The search covers 12 crystals of space group P-3m1 and looks for an elastic constant C44 of 12.25 GPa within 0.80 GPa. Each candidate is calculated in turn with r2SCAN+D3(BJ) in the unnamed plane-wave code.

Each candidate's mean nearest-neighbour distance, as obtained in earlier calculations, is given here.

| candidate | mean nearest-neighbour distance (Å) |
|---|---|
| PdTeSe | 2.61 |
| YI | 3.11 |
| GaInCu2O4 | 1.90 |
| AlInCu2O4 | 1.89 |
| ScGaAu2Se4 | 2.45 |
| ZrTeSe | 2.78 |
| ScGaAu2O4 | 2.05 |
| PtTeSe | 2.61 |
| LuInCu2O4 | 1.91 |
| NbTeSe | 2.68 |
| ScGaAu2S4 | 2.33 |
| ScInCu2O4 | 1.90 |

Among crystals of space group P-3m1, earlier results show that a larger mean nearest-neighbour distance mostly goes with a lower elastic constant C44. This guides the choice of candidates.

The search starts with PtTeSe, whose elastic constant C44 comes out as 29.04 GPa.

To lower the result, YI is tried, with a larger mean nearest-neighbour distance of 3.11 Å. It gives 6.62 GPa.

The result lies below the target, so the search moves to a smaller mean nearest-neighbour distance. ZrTeSe, at 2.78 Å, gives 12.13 GPa.

This is the crystal being looked for. The search ends after three runs.